## Adjustment of biaxial strain in the (0001) plane to obtain a given mean nearest-neighbour distance in CdZnS2 (P3m1)

For CdZnS2 (P3m1), the biaxial strain in the (0001) plane is sought at which the mean nearest-neighbour distance equals 2.401 Å, with a tolerance of 0.001 Å. The values are obtained from calculations with PBE in the unnamed plane-wave code. For this purpose, computations are limited to the values -4.5, -3, -1.5 and 0 %.

The starting point is 0 %, which gives 2.420 Å.
The result so far is too high. The relation that stretching a crystal usually moves its atoms apart determines the side on which the search continues, and the calculation at -1.5 % yields 2.411 Å.
The last two runs, joined by a straight line, indicate the target at roughly -3.2 %. The closest setting that can be used is -3 %, where the result is 2.401 Å.
The result is therefore close enough to the target of 2.401 Å, and the search ends after three runs.

The complete set of runs is given in the table below, in chronological order.

| strain (%) | mean nearest-neighbour distance (Å) |
|---|---|
| 0 | 2.420 |
| -1.5 | 2.411 |
| -3 | 2.401 |